Search over strain along [0001] under uniaxial stress for a prescribed volume per atom of La2O3 (P-3m1)

This section describes a search for the strain along [0001] under uniaxial stress that brings the volume per atom of La2O3 (P-3m1) to 16.605 Å³, within 0.020 Å³. All runs use PBE in VASP 6.6.1. Calculations are available only at the following settings: -2, -1, 0, +1 and +2 %.

Starting at +2 %, the value obtained is 16.773 Å³. With the value too high, the relation that stretching a crystal usually gives it more volume determines the side on which to continue. The run at +1 % returns 16.688 Å³.

From the last two points, a linear estimate puts the target at roughly 0.0 %. Using 0 %, the nearest available setting, the calculation gives 16.603 Å³. The result matches the target within the tolerance, and the workflow stops after three runs.